# A search over crystals that contain nitrogen for a target effective electron mass

Here is the question. Which of these 10 crystals that contain nitrogen has an effective electron mass of 0.503 mₑ, within 0.020 mₑ? We calculate the effective electron mass one candidate at a time, with PBEsol in VASP 6.6.1.

Earlier calculations already give the band gap for each candidate. The table shows them.

```
candidate,band gap (eV)
CuTeCN (R3m),1.392
Si3CN4 (Pm),0.788
Zr3Ge3N8 (C2),1.512
Si2PbN4 (Cc),0.889
Ba3SrSi4N8 (Cm),2.850
ScInN2 (I-42d),1.850
Y2InN3 (P-3m1),1.241
ScN (zinc blende),2.349
Sc3AlN4 (Imm2),0.767
Ga3P2N (Cmc2_1),1.521
```

For crystals that contain nitrogen, a larger band gap mostly goes with a larger effective electron mass. That is what earlier results show. So it guides which candidate we pick.

We start with CuTeCN. The result is 0.670 mₑ. Too high. We move to Si3CN4, whose band gap is smaller at 0.788 eV. That gives 0.510 mₑ. This is close enough to 0.503 mₑ. So this crystal is the one we wanted.